# Looking among crystals of space group I-42d that contain sulfur for one with a given elastic constant C13

Out of 15 crystals of space group I-42d that contain sulfur, which one has an elastic constant C13 of 27.2 GPa within 3.0 GPa? Candidates are calculated one at a time with PET-OMAD-S in UPET to answer this. The table below lists the volume per atom for each candidate, taken from earlier calculations.

| candidate | volume per atom (Å³) |
|---|---|
| LiGaS2 | 19.684 |
| NaInS2 | 26.306 |
| InAgS2 | 23.892 |
| CsInS2 | 31.316 |
| CuBS2 | 13.753 |
| RbInS2 | 29.678 |
| Y2CdS4 | 23.514 |
| LiInS2 | 22.401 |
| KGaS2 | 24.773 |
| NaGaS2 | 22.564 |
| AgGaS2 | 20.957 |
| LiBS2 | 14.483 |
| LiAlS2 | 19.529 |
| AlCuS2 | 18.047 |
| AuBS2 | 15.618 |

Earlier results for crystals of space group I-42d that contain sulfur show that those with a larger volume per atom mostly have a lower elastic constant C13, which helps guide the choice of the next candidate. The search begins with AuBS2, for which the elastic constant C13 is 87.8 GPa. The result is too high, so a crystal whose volume per atom is larger comes next. That is RbInS2 (29.678 Å³), which gives 17.6 GPa. A straight line through the last two results puts the target at a volume per atom of about 27.755 Å³. Of the remaining candidates, NaInS2 comes closest at 26.306 Å³, and it gives 28.8 GPa. Since this meets the target value 27.2 GPa, the search is finished.